# Finding the pressure at which InP (wurtzite) reaches a target lattice parameter a

Calculations with Vashishta in LAMMPS are used to determine the pressure at which the lattice parameter a of InP (wurtzite) equals 4.1308 Å, within a tolerance of 0.0020 Å. Runs are available at 0, 0.5, 1 and 1.5 GPa and at no other settings.

A first calculation is made at 0 GPa. The result is 4.1572 Å. Because the current value is too high and pressure usually shortens the lattice parameters, the setting is moved accordingly. The run at 0.5 GPa gives 4.1457 Å.

The last two runs suggest, by a linear estimate, a setting of about 1.15 GPa. The closest one available is 1 GPa, and it yields 4.1350 Å. The result approached the target but did not reach it. The next run, at 1.5 GPa, gives 4.1254 Å. No available setting meets the tolerance. The target of 4.1308 Å falls between the results for the neighbouring settings 1 GPa and 1.5 GPa, and the closest result is that of 1 GPa, namely 4.1350 Å. Linear interpolation between the two places the target at about 1.22 GPa.